Finding which of the 10 crystals that contain aluminium has a volume per atom of 17.6 Å³, within 0.6 Å³, meant calculating the candidates one after the other, which I did with PET-MAD-S 1.6 in UPET.

The table below lists the mean atomic mass of each candidate, which was already known.

```
candidate            mean atomic mass (u)
AlIn4Sb5 (R3m)                        110
Al2Ga3Sb2As3 (Imm2)                    73
AlIn5P2N4 (Cm)                         60
Al2GaSb2P (Imm2)                       66
HfAl2 (P6/mmm)                         77
AlGa4As5 (Imm2)                        68
InAlSb2 (F-43m)                        96
AlInAs2 (F-43m)                        73
AlGa2Cd3Sb3Te3 (Cm)                   104
Sc2AlN3 (I4/mmm)                       26
```

For crystals that contain aluminium, earlier results show the mean atomic mass and volume per atom mostly rise together: where the mean atomic mass is higher, the volume per atom is mostly larger as well. That guided the choice.

I started with Sc2AlN3, whose volume per atom came out at 10.4 Å³.

This was too low, which called for a higher mean atomic mass. I chose AlIn5P2N4 at 60 u, and the result was 17.4 Å³.

This is therefore the crystal the search was meant to find, reached after two runs.